Calculations with rSCAN in GPAW 26.7.0 are made one candidate at a time to find which of 14 crystals that contain indium has an effective hole mass of 0.701 mₑ, within 0.020 mₑ. Earlier calculations give the following values of band gap for the candidates.

<table>
<tr><th>candidate</th><th>structure</th><th>band gap (eV)</th></tr>
<tr><td>AlInAsP</td><td>Pmm2</td><td>1.49</td></tr>
<tr><td>InP</td><td>wurtzite</td><td>1.08</td></tr>
<tr><td>InBSbP</td><td>P3m1</td><td>0.44</td></tr>
<tr><td>ZnGaInTe4</td><td>I-4</td><td>1.40</td></tr>
<tr><td>KInS2</td><td>R-3m</td><td>2.49</td></tr>
<tr><td>ZnIn2Te4</td><td>I-4</td><td>1.32</td></tr>
<tr><td>Al2GaInN4</td><td>P3m1</td><td>1.72</td></tr>
<tr><td>Ga5InAs6</td><td>P3m1</td><td>0.44</td></tr>
<tr><td>AlIn2As3</td><td>I-4m2</td><td>0.76</td></tr>
<tr><td>Al2InSbAs2</td><td>I-4m2</td><td>1.10</td></tr>
<tr><td>In3AsP2</td><td>P3m1</td><td>0.59</td></tr>
<tr><td>Al2InSbP2</td><td>I-4m2</td><td>1.31</td></tr>
<tr><td>InP</td><td>zinc blende</td><td>1.02</td></tr>
<tr><td>AlGa2InP4</td><td>Pm</td><td>1.59</td></tr>
</table>

As a guide, earlier data on crystals that contain indium show that the effective hole mass is mostly larger for those whose band gap is larger.

For AlInAsP, the first candidate, the effective hole mass comes out as 0.227 mₑ. Since the value falls short of the target, a crystal with a larger band gap is chosen next. This is KInS2, at 2.49 eV, which gives 0.713 mₑ. This matches the target within the tolerance, so this crystal is the one sought.